### Choosing the biaxial strain in the (100) plane that gives TiSnSe4 (P2/m) a wanted mean nearest-neighbour distance

The question here is at which biaxial strain in the (100) plane the mean nearest-neighbour distance of TiSnSe4 (P2/m) reaches 2.5794 Å, within 0.0008 Å, and we answer it with PBE+D3(BJ) calculations in GPAW. Keep in mind, though, that runs are possible at -3, -2, -1 and 0 % and nowhere in between.

We start at 0 %, which gives 2.5958 Å. The value so far is too high, and since stretching a crystal usually moves its atoms apart, the next setting to try is −2 %, which gives 2.5844 Å.

From the last two runs, a straight line suggests about −2.9 %. So −3 % is next, being the nearest we have, and it comes out at 2.5794 Å. That is within the tolerance of the target, so the search stops here.